At which biaxial strain in the (001) plane does the mean nearest-neighbour distance of Cu2ZnSnSe4 (I-42m) reach 2.4598 Å, give or take 0.0008 Å? Calculations with SevenNet-0 in SevenNet can answer that. Runs are possible at -1.6, -0.8, 0, +0.8 and +1.6 %, and at no other settings.

A first calculation at 0 % yields 2.4640 Å. The value so far is too high. Since stretching a crystal usually moves its atoms apart, the next setting to try is −1.6 %, which gives 2.4566 Å. The linear estimate from the last two runs is about −0.91 %. The nearest setting to that is −0.8 %, and the run there gives 2.4602 Å. With this result inside the tolerance, the search is complete after three runs.